Finding the biaxial strain in the (001) plane that gives Zr3HfO8 (I-42m) a prescribed density

The density of Zr3HfO8 (I-42m) is to be brought to 7.00 g/cm³, with a tolerance of 0.02 g/cm³, by varying the biaxial strain in the (001) plane. All values are obtained from PBE calculations in ABINIT. Calculations can be carried out at the following settings only: -3.6, -2.4, -1.2 and 0 %.

A starting value of 7.26 g/cm³ is obtained at -2.4 %.

It is known that stretching a crystal usually lowers its density. With the current value too high, the setting is therefore moved to -1.2 %, and 7.13 g/cm³ is obtained.

A straight-line estimate from the last two runs gives approximately 0.0 %. The nearest possible setting, 0 %, is taken, and a value of 7.00 g/cm³ results.

Since this lies within the tolerance, no further run is needed.